**Tuning the volume per atom of Ba2TiRuO6 (P4/mmm) by biaxial strain in the (001) plane**

The aim was to find the biaxial strain in the (001) plane that brings the volume per atom of Ba2TiRuO6 (P4/mmm) to 12.997 Å³, within 0.010 Å³. I calculated it with PET-OMat-S in UPET. My runs can be set up at -1.5, -1, -0.5 and 0 % and nowhere else.

The first run, at 0 %, gives 13.157 Å³. So far the value is too high. Since stretching a crystal usually gives it more volume, I moved to -0.5 %, which gives 13.075 Å³. A straight line through the two latest runs points to about -0.98 %. The nearest available setting is -1 %, where I obtained 12.995 Å³. I accepted this value, since it lies within the tolerance, and made no further runs.